**Ionisation energy among films that contain antimony**

We calculate the ionisation energy of 13 films that contain antimony one after the other with PBEsol in VASP 6.6.1, until a value lies within 0.04 eV of 4.60 eV. Values of mean nearest-neighbour distance from earlier calculations are available for all candidates and are shown in the following table.

| candidate | crystal structure | film | mean nearest-neighbour distance (Å) |
|---|---|---|---|
| KCdSb(100) | P4/nmm | 19.2 Å | 3.092 |
| CdSnBiSb(11-20) | R3m | 4.7 Å | 2.774 |
| KHgSb(11-20) | P6_3/mmc | 9.6 Å | 2.943 |
| AlGaSbAs(11-20) | R3m | 8.4 Å | 2.503 |
| CaZn2SbAs(11-20) | P3m1 | 8.5 Å | 2.607 |
| Al4InSb5(11-20) | R3m | 4.4 Å | 2.643 |
| Al2GaSbAs2(11-20) | P3m1 | 8.3 Å | 2.481 |
| CaCd2Sb2(0001) | – | 8 Å, Cd at the surface | 2.845 |
| Ga2In2SbAs3(11-20) | R3m | 10.6 Å | 2.532 |
| In5BiSb4(100) | Imm2 | 7.0 Å | 2.833 |
| SrAl2InSb(11-20) | P3m1 | 4.5 Å | 2.825 |
| AlGaInSb3(11-20) | P3m1 | 4.4 Å | 2.652 |
| In3SbP2(010) | Imm2 | 12.9 Å | 2.583 |

Earlier results for films that contain antimony show that those with a larger mean nearest-neighbour distance mostly have a lower ionisation energy. This guides the choice of candidates.

The search begins with AlGaSbAs(11-20), which gives 4.91 eV. That is too high, so a crystal with a larger mean nearest-neighbour distance comes next: CaZn2SbAs(11-20), with a mean nearest-neighbour distance of 2.607 Å. It gives 4.11 eV. A linear estimate from the last two results points to a mean nearest-neighbour distance near 2.543 Å. The closest remaining candidate is Ga2In2SbAs3(11-20), at 2.532 Å, with 4.80 eV. Linear estimate from the last two results: a mean nearest-neighbour distance of about 2.554 Å. Nearest remaining candidate: In3SbP2(010) (2.583 Å). Result: 4.60 eV. With this result the crystal in question is found, after four runs.